Which of these 16 crystals that contain chromium reaches an effective hole mass of 4.0 mₑ, within 0.1 mₑ? We find out by running PBEsol in VASP 6.6.1 on one candidate after another.

We start from known values. Earlier calculations give the following band gaps:

| candidate | structure | band gap (eV) |
|---|---|---|
| Li2CrCoO4 | C2/m | 0.656 |
| NaLi3Cr2O8 | C2/m | 2.501 |
| Mg2CrWO8 | Amm2 | 2.592 |
| Rb3Cr2Cl9 | P6_3/mmc | 1.529 |
| ZnCr2O4 | I4_1/amd | 1.222 |
| LiCrPBr | P3m1 | 0.445 |
| Na3Cr3GeO8 | P2/m | 1.498 |
| NaCrO2 | R-3m | 1.172 |
| TaNbCr2O8 | Imm2 | 0.632 |
| MgCrO4 | I4_1/amd | 1.974 |
| CrSi2 | P6_422 | 0.336 |
| NaLiCrO4 | Cmcm | 2.599 |
| YCrO3 | Pnma | 0.963 |
| Ca2CrCl2O2 | I4/mmm | 0.368 |
| TaCrO4 | I4_1md | 0.878 |
| Rb4CrS4 | P-43m | 0.517 |

Among crystals that contain chromium, a larger band gap mostly goes with a larger effective hole mass, according to earlier results. That helps us pick the next candidate.

We begin with Li2CrCoO4, which gives 2.7 mₑ. That is too low, so next we take a crystal with a larger band gap: Rb3Cr2Cl9, whose band gap is 1.529 eV. It gives 4.0 mₑ. This crystal meets the target, and we stop after two runs.